The task is to find the biaxial strain in the (0001) plane at which ScBO3 (R-3c) has a volume per atom of 10.59 Å³. A result within 0.02 Å³ counts. We use PBE in GPAW 26.7.0. Keep in mind that we cannot pick any setting we like. Runs exist for 0, +1.2, +2.4 and +3.6 % and nothing else.

Run one, at 0 %, gives 10.24 Å³. So far the value is too low. Since stretching a crystal usually gives it more volume, the search moves to +2.4 %. That run gives 10.48 Å³. From a straight line through the last two results, we expect the target near +3.5 %. The nearest setting on offer is +3.6 %. There we get 10.60 Å³. This is within the tolerance, and the search ends. In total we made three runs.